Calculations with PBEsol in VASP locate the pressure at which the lattice parameter a of SrCN2 (R-3m) comes to 3.93 Å, accepting a deviation of 0.01 Å. We compute this quantity only at 0, 2, 4, 6 and 8 GPa.

We start at 0 GPa and obtain 3.95 Å. With the current value too high, we turn to 4 GPa, because pressure usually shortens the lattice parameters. This run yields 3.84 Å. Since the results at 0 GPa and 4 GPa bracket the target, we choose 2 GPa, between them, and obtain 3.89 Å. No setting meets the tolerance. The target of 3.93 Å lies between the results for the neighbouring settings 0 GPa and 2 GPa, but neither falls close enough. The closest is 0 GPa, with 3.95 Å, and a straight line between the two results reaches the target at about 0.7 GPa.